## Screening films that contain nickel for a given maximum atomic spin moment

The aim is to find which of 12 films that contain nickel has a maximum atomic spin moment of 2.733 μB, within 0.100 μB. The maximum atomic spin moment is calculated for one candidate at a time with LDA in FLEUR. The geometries were taken from earlier relaxations with PBEsol.

The table below lists the density of states near the Fermi level of each candidate, taken from earlier calculations.

| candidate | crystal structure | film | DOS within 0.2 eV of the Fermi level (states/eV per atom) |
|---|---|---|---|
| MnNi3(111) | Cu3Au type | 8.1 Å | 1.5 |
| NiPt(110) | – | 8 Å, Pt at the surface | 1.8 |
| FeNi(110) | P4/mmm | 3.5 Å | 1.0 |
| Fe3Ni2(110) | – | 8 Å, Fe at the surface | 1.2 |
| CoNi(110) | P4/mmm | 6.9 Å | 1.4 |
| FeNiPt2(110) | Pmmm | 8.6 Å | 1.2 |
| CoNiCu2(110) | Pmmm | 8.1 Å | 1.2 |
| Ni2Au3(111) | – | 12 Å, Ni at the surface | 1.6 |
| NiRh2(110) | – | 8 Å, Ni at the surface | 1.9 |
| Ni2CuPt(110) | – | 8 Å, Cu at the surface | 1.6 |
| Ni2Pt(110) | – | 8 Å, Pt at the surface | 1.8 |
| NiPt2(0001) | CdI2 type | 19.4 Å | 1.7 |

Among films that contain nickel, a higher density of states near the Fermi level has mostly gone together with a smaller maximum atomic spin moment in earlier results, and the choice was made accordingly.

The first candidate is CoNiCu2(110), with a maximum atomic spin moment of 1.643 μB. The result is too low, so a crystal with a lower density of states near the Fermi level is chosen next: FeNi(110), with 1.0 states/eV per atom. It gives 2.756 μB. This crystal is therefore the one that was looked for.